We search 12 crystals of space group P-3m1 that contain molybdenum for one with a bulk modulus of 164 GPa within 5 GPa, calculating the bulk modulus with PET-MAD-S 1.6 in UPET for one candidate at a time.

Earlier calculations report the volume per atom of all candidates, and the table below summarises these values.

| candidate | volume per atom (Å³) |
|---|---|
| TiMoN2 | 9.897 |
| NbMo2 | 16.463 |
| Ti3Al2Mo3C4 | 12.420 |
| Zr2MoN3 | 11.454 |
| TaMo2 | 16.417 |
| NbMo3N4 | 10.211 |
| ZrMoCN | 11.752 |
| Zr3HfMo2N6 | 11.633 |
| Hf2MoN3 | 11.139 |
| Ti2MoN3 | 9.641 |
| TaMoN2 | 10.416 |
| HfMoN2 | 11.077 |

For crystals of space group P-3m1 that contain molybdenum, earlier results link a larger volume per atom to a lower bulk modulus in most cases, which directs the search.

We start with Zr3HfMo2N6, whose bulk modulus comes out at 256 GPa.

To bring the value down, we select TaMo2, whose volume per atom of 16.417 Å³ is larger, and obtain 177 GPa.

This is too high, so we turn to a crystal with a larger volume per atom: NbMo2, with 16.463 Å³, gives 164 GPa.

The result identifies this crystal as the one sought.